Task: find the shear strain between [11-20] and [1-100] that brings the minimum direct gap of Mg2NCl (R-3m) to 2.226 eV. The result may deviate by 0.007 eV. We compute with PBEsol in VASP. We can run the calculation at 0, +1.5, +3 and +4.5 %, and at no other setting.

First run: at +3 %, the value is 2.274 eV. This is too high. One run does not show which way to go. A second run at +1.5 % gives 2.320 eV.

A linear estimate puts the target at about +4.6 %. The closest setting we can use is +4.5 %. This yields 2.223 eV. This is within the tolerance. The search ends.